The strain along [100] under uniaxial stress at which Ni2PdSi3 (P4mm) attains a transverse strain of 1.0 %, within 0.1 %, is sought through calculations with LDA in VASP 6.6.1. Values exist only at -2, -1, +1 and +2 %, with no intermediate settings.

The search starts at −1 %, with 0.5 %. The value so far is too low. Since a crystal that is stretched in one direction usually shrinks across it, the next run uses −2 %, which gives 1.0 %. The result matches the target of 1.0 % within the tolerance, so the search ends after two runs.